Which of 12 crystals that contain sulfur has a minimum direct gap of 3.119 eV, within 0.100 eV? To find out, we calculate the minimum direct gap with SCAN0 in VASP, one candidate at a time. The structures themselves were not relaxed in these calculations. That step had been done earlier with HSE06.

The mean atomic mass of every candidate is already known:

| candidate | structure | mean atomic mass (u) |
|---|---|---|
| In2S3 | R-3c | 65.16 |
| GaAuS2 | I-42d | 82.70 |
| AlGaTeS2 | Pmm2 | 57.69 |
| GaCuS2 | I-42d | 49.35 |
| GaCd2CuS4 | I-42m | 60.79 |
| KGaS2 | I-42d | 43.24 |
| AgGaS2 | I-42d | 60.43 |
| Ag2GeS3 | Cmc2_1 | 64.09 |
| NaGaS2 | I-42d | 39.21 |
| GaCd2AuS4 | I-42m | 77.47 |
| GaCd2AgS4 | I-42m | 66.33 |
| ZrSnS4 | P-4m2 | 56.36 |

The choice is guided by a pattern seen earlier in crystals that contain sulfur. Those whose mean atomic mass is higher mostly have a smaller minimum direct gap. The first candidate is GaCd2CuS4, with a minimum direct gap of 2.753 eV. The result is below the target, so we turn to a crystal with a lower mean atomic mass, namely ZrSnS4 (56.36 u), which gives 2.691 eV. With ZrSnS4, the value moved away from the target rather than toward it. The mean atomic mass is a guide, not the whole answer, so we carry on. Since the value falls short, we look for a lower mean atomic mass and choose KGaS2, with 43.24 u. Its result is 4.708 eV. The result is above the target, so we turn to a crystal with a higher mean atomic mass, namely GaCuS2 (49.35 u), which gives 3.075 eV. This is the crystal we were looking for.